# Searching among crystals that contain tantalum for a crystal with a given band gap

Question: which of these 13 crystals that contain tantalum reaches a band gap of 4.591 eV, within 0.100 eV? I answer it by calculating candidates one by one with G0W0@PBE in VASP 6.6.1. The structures used here had already been relaxed with PBEsol. Known in advance is the mean atomic mass of each candidate, as follows.

| candidate | structure | mean atomic mass (u) |
|---|---|---|
| Sc2TaNbO8 | P1 | 41 |
| NaLiTaNbO6 | R3 | 40 |
| Na2TaNbO6 | Fm-3m | 42 |
| Ba2ScTaO6 | P4/mmm | 60 |
| LiTa2AgO6 | R3 | 57 |
| ScTaO4 | Cmmm | 48 |
| Li5TaO5 | C2/m | 27 |
| LiTaS2 | P6_3/mmc | 63 |
| TaTl3Se4 | I-43m | 139 |
| YTaO4 | P2/c | 56 |
| Na2TaNbO6 | P4/m | 42 |
| NaTaN2 | R-3m | 58 |
| K2TaNbO6 | P4mm | 45 |

I choose using a trend from earlier results for crystals that contain tantalum: where the mean atomic mass is higher, the band gap is mostly smaller.

I start with NaTaN2, whose band gap comes out as 1.992 eV. To bring the value up I need a lower mean atomic mass, so I calculate Li5TaO5 (27 u) and find 5.832 eV. I draw a straight line through the last two results. It meets the target at a mean atomic mass near 37 u, so I take NaLiTaNbO6, with 40 u, and get 4.661 eV. That matches the target of 4.591 eV within the tolerance, so I stop here.